## Finding the biaxial strain in the (001) plane that gives BaCaW2O8 (I-4) a chosen density

At which biaxial strain in the (001) plane does the density of BaCaW2O8 (I-4) come to 6.657 g/cm³, within 0.005 g/cm³? The following runs with LDA in SIESTA settle this. Only the settings -1.5, -1, -0.5 and 0 % can be used for runs.

A first run at 0 % yields 6.595 g/cm³. The next run uses -1 %. It was chosen because the value so far is too low and because stretching a crystal usually lowers its density. The result is 6.658 g/cm³. With that, the target is reached within the tolerance and the workflow stops.